**Target volume per atom among crystals of three elements**

The search covers 12 crystals of three elements. Volume per atom is calculated successively with PBE in VASP until a value within 0.7 Å³ of 27.7 Å³ is found.

Each candidate is listed with its known mean atomic mass.

```
candidate         structure  mean atomic mass (u)
GeSb2Se4              I-4m2                 90.29
In7Au4Bi               Amm2                150.05
YTlO3                   R32                 68.26
Si7Sn2C3                 Cm                 39.17
TiVC2                  R-3m                 30.71
Si5GePb2               Cmm2                 78.43
GaAlN2             I4_1/amd                 31.18
SrVO3      cubic perovskite                 37.31
Y8CrIn3              P6_3mc                 92.31
Na2ZnS2              P2_1/c                 35.10
Y4ZrCo25               Cmmm                 64.01
NbVSe5               Pmn2_1                 76.96
```

For crystals of three elements, earlier results indicate that the volume per atom is mostly larger where the mean atomic mass is higher. Candidates are selected accordingly.

For GaAlN2, the first candidate, the calculation gives 9.1 Å³. The value is too low. Y8CrIn3, whose mean atomic mass is higher at 92.31 u, is calculated next and gives 28.0 Å³. This is the crystal being searched for, and the search ends.